The aim is to find the share of Si replaced by As at which the distance to the site's neighbours of Ti3NbSi8 (Amm2) equals 2.615 Å, within a tolerance of 0.002 Å. The calculations use PBEsol in VASP. The set of settings at which calculations were possible is limited to 0, 3.12, 6.25 and 12.5 %.

Calculated at 6.25 %, the value is 2.625 Å. The value lies above the target. To establish the direction in which to proceed, a second run is made at 12.5 %, with the result 2.630 Å.

As the last step led away from the target, the next setting, 3.12 %, is chosen on the other side. It gives 2.615 Å. The target is thus reached within the tolerance, and the search ends here.